Which of 12 crystals that contain tin has an effective electron mass of 0.33 mₑ, to within 0.04 mₑ? To answer this, the effective electron mass is calculated candidate by candidate with r2SCAN, using the unnamed code.

The table below gives, for each candidate, the minimum direct gap obtained in earlier calculations.

| candidate | minimum direct gap (eV) |
|---|---|
| SnAs2H5CI3 (Amm2) | 1.5 |
| Ba3Ti2SnO9 (Cmmm) | 2.7 |
| SiSn2PbO8 (Cmmm) | 0.9 |
| GeSn5N8 (Pm) | 0.7 |
| Ca2TiSnO6 (Pmm2) | 3.7 |
| Sn3N4 (P31c) | 0.7 |
| Si3GeSn2N8 (Pm) | 2.5 |
| Zn2SiSnP4 (I-4) | 1.8 |
| SnO2 (I4_1/amd) | 2.7 |
| ZnCdSn2O6 (R3) | 2.1 |
| Si2GeSnO8 (Cmmm) | 3.5 |
| Sr2ZrSnO6 (P4/mbm) | 3.7 |

For crystals that contain tin, earlier results indicate that a larger minimum direct gap mostly comes with a larger effective electron mass, so the next candidate is picked accordingly.

As the first candidate we take Ca2TiSnO6. Its effective electron mass comes out at 1.09 mₑ. To bring the value down toward the target, a crystal with a smaller minimum direct gap is chosen next: ZnCdSn2O6, at 2.1 eV, which gives 0.21 mₑ. From the last two results on a straight line, the target lies at about 2.3 eV in minimum direct gap. The run on Si3GeSn2N8 (2.5 eV) gives 0.34 mₑ. With this value inside the tolerance, the crystal sought has been found, and the search ends after three runs.